Which of 12 crystals of four elements has a volume per atom within 0.7 Å³ of 18.3 Å³? Candidates are calculated one by one with PBE in VASP. Known values of mean atomic mass for all candidates are listed here.

| candidate | structure | mean atomic mass (u) |
|---|---|---|
| Cs2NaYF6 | Fm-3m | 49.2 |
| Mg4CuAu3Sn4 | P-43m | 102.2 |
| ScAl4BN6 | P3m1 | 20.6 |
| Y2InBN4 | Cm | 44.9 |
| ScGa3In2N6 | Cm | 47.3 |
| Co3Ru3WMo | Pm | 95.0 |
| BaSr2Ta3O9 | Cmmm | 66.6 |
| NaNbSb2O6 | P4mm | 45.5 |
| ZnCdSn2Sb4 | I-4 | 112.8 |
| GaIn3SbAs3 | Pm | 95.1 |
| VAu3Se3S | R3m | 113.9 |
| Al5AsP2N2 | Cm | 30.0 |

The choice is guided by earlier results for crystals of four elements: a larger volume per atom is mostly found where the mean atomic mass is higher. The first candidate is ZnCdSn2Sb4, with a volume per atom of 34.4 Å³. The value exceeds the target, so the search moves to a lower mean atomic mass. Y2InBN4, at 44.9 u, gives 18.4 Å³. This is within the tolerance. The search ends after two runs with this crystal.